## Screening of crystals of space group C2/m for a prescribed band gap

The search covers 14 crystals of space group C2/m, with a target band gap of 0.9 eV and a tolerance of 0.1 eV. Calculations are made with PBEsol in GPAW, one candidate at a time. Prior to these calculations, the structures had been relaxed with r2SCAN. The mean atomic mass, already known for each candidate, is listed below.

```
candidate  mean atomic mass (u)
ScInCu2O4                  43.9
TiGe3O8                    32.8
SiGe3O8                    31.2
MnH4Br2O2                  27.9
Zn5Te3Se2                  86.8
ZrTa5C6                    89.0
Pb4TeSe2S                 143.3
HfTiO4                     48.4
YGaO3                      41.3
HfTi2TaO8                  48.6
Pb10SeS9                  122.0
YScInN3                    48.5
K2MoO4                     34.0
Ta4VC5                     83.5
```

For crystals of space group C2/m, earlier calculations indicate that the band gap is mostly smaller where the mean atomic mass is higher. Candidates are selected with this in mind.

TiGe3O8 is calculated first, giving 1.7 eV. Too high. A higher mean atomic mass is chosen next, that of HfTi2TaO8 (48.6 u), which yields 0.0 eV. A linear estimate from the last two results places the target near a mean atomic mass of 40.2 u. The closest remaining candidate, YGaO3 at 41.3 u, yields 3.3 eV. A straight line through the last two points meets the target at a mean atomic mass of about 46.6 u. The nearest remaining crystal is HfTiO4 (48.4 u), which gives 3.2 eV. The result is too high. YScInN3, whose mean atomic mass is higher at 48.5 u, follows and gives 0.9 eV. This matches 0.9 eV within the tolerance, so the search is concluded with this crystal.